We want to find the biaxial strain in the (100) plane at which Zr2Hf2NbC3N2 (Imm2) has a density of 9.772 g/cm³, give or take 0.030 g/cm³. To find it, we run r2SCAN calculations in VASP. The available settings are limited to -4.5, -3, -1.5 and 0 %.

The first run, at 0 %, gives 9.577 g/cm³. Our current value is too low, and stretching a crystal usually lowers its density. The search therefore moves to -3 %, which gives 10.002 g/cm³.

Drawing a straight line through the last two results, we expect the target near -1.4 %. We take the closest available setting, -1.5 %, and get 9.786 g/cm³. This lies within the tolerance around the target of 9.772 g/cm³, and the search stops after three runs.